Runs with PBEsol in the unnamed code are to find the pressure at which the shortest interatomic distance of BaZrO3 (I4/mcm) is 2.099 Å, within 0.001 Å. The settings are limited to -2, -1, 0, 0.3, 0.7 and 1.5 GPa.

First run at 0 GPa: 2.095 Å. So far the value is too low. It is known that pressure usually brings the atoms closer together, so the next run uses -1 GPa and gives 2.099 Å. This is within tolerance, and the search ends after two runs.